# Picking out one of the crystals of two elements by its density

We search 11 crystals of two elements for a density of 5.68 g/cm³, within 0.05 g/cm³, calculating one candidate at a time with LDA in CP2K.

For each candidate, the table gives the known mean atomic mass.

```
candidate  structure  mean atomic mass (u)
Si5Ge7            C2                    54
CoSi2       fluorite                    38
SiGe            Pmm2                    50
Ge3Sn          P-4m2                    84
SbP2          P2_1/m                    61
CoS           P4/nmm                    45
CdSe        wurtzite                    96
SnTe        P6_3/mmc                   123
SiSn       NiAs type                    73
GeS2            Pa-3                    46
YCd        CsCl type                   101
```

Among crystals of two elements, a higher mean atomic mass mostly goes with a higher density, according to earlier results. This guides our next pick. We start with GeS2, whose density comes out at 4.40 g/cm³. Too low. A higher mean atomic mass should help, so we try CdSe (96 u) and get 5.77 g/cm³. That is too high, so we turn to a crystal with a lower mean atomic mass: Ge3Sn, with 84 u. It gives 5.70 g/cm³. This crystal meets the requirement, and we end the search.